For MgZnF4 (Cmmm), we search for the strain along [010] under uniaxial stress that brings the volume per atom to 10.76 Å³ within 0.01 Å³. Each run is an LDA calculation in VASP 6.6.1. The choice is limited to -1.6, -0.8, 0, +0.8 and +1.6 %. Runs at other settings are not possible.

Our starting point is +0.8 %, which gives 10.81 Å³.

The result so far is too high, and stretching a crystal usually gives it more volume. On that basis the search continues with -0.8 %, which returns 10.71 Å³.

The last two points, joined by a straight line, suggest about 0.00 %. We take the nearest available setting, 0 %, which gives 10.76 Å³.

Since this is within the tolerance, we stop here.